## Solution sheet: maximum zone-centre phonon frequency without LO shift of crystals that contain mercury

Among 13 crystals that contain mercury, which one has a maximum zone-centre phonon frequency without LO shift of 270 cm⁻¹, within 5 cm⁻¹? Calculations with PET-MAD-S 1.6+D3(BJ) in UPET check one candidate at a time.

Each candidate has a known bulk modulus from earlier calculations. See the table.

```
candidate,structure,bulk modulus (GPa)
Zn2Cd3HgSe6,P3m1,53.1
Hg2SeS,P-4m2,52.6
Zn4HgSe2S3,R3m,67.3
Cd4HgTe3Se2,R3m,43.3
ZnHgBiI,P3m1,29.9
Cd3Hg2SeS4,I-4m2,58.3
Zn3HgSe2S2,Pmm2,65.8
ZnHgTeSe,R3m,47.8
ZnHgS2,P-4m2,67.3
HgTe,wurtzite,42.0
CdHg4TeSe4,Imm2,46.8
Zn3HgTe2Se2,Pmm2,52.5
Mg4HgTe5,Imm2,37.3
```

The rule for crystals that contain mercury is simple. A higher bulk modulus mostly comes with a higher maximum zone-centre phonon frequency without LO shift. So bulk modulus guides the search. The calculation for CdHg4TeSe4 comes first. It gives a maximum zone-centre phonon frequency without LO shift of 176 cm⁻¹. That is too low. So a crystal with a higher bulk modulus is next: Zn4HgSe2S3, with 67.3 GPa. It gives 336 cm⁻¹. A linear estimate from the last two results gives a bulk modulus of about 58.8 GPa. The closest remaining candidate is Cd3Hg2SeS4 (58.3 GPa). Its result is 286 cm⁻¹. Linear estimate for the bulk modulus: about 55.4 GPa. Nearest remaining candidate: Zn2Cd3HgSe6, with 53.1 GPa. Result: 235 cm⁻¹. Answer: none. After four runs, the wanted bulk modulus should fall between 53.1 GPa and 58.3 GPa. None of the remaining candidates has a bulk modulus in that interval. The nearest result was Cd3Hg2SeS4's, at 286 cm⁻¹.